This search looks for the biaxial strain in the (100) plane giving Si (Cmcm) a density of 2.21 g/cm³, with a tolerance of 0.01 g/cm³. Each run is a PBEsol calculation in the unnamed code. Only -3, -1.5, 0, +1.5 and +3 % are on offer as run settings.

Starting at 0 %, the result is 2.16 g/cm³.

−1.5 % was chosen next because stretching a crystal usually lowers its density and the last value was too low. It comes out at 2.21 g/cm³. This meets the target of 2.21 g/cm³ to within the tolerance, and the search ends.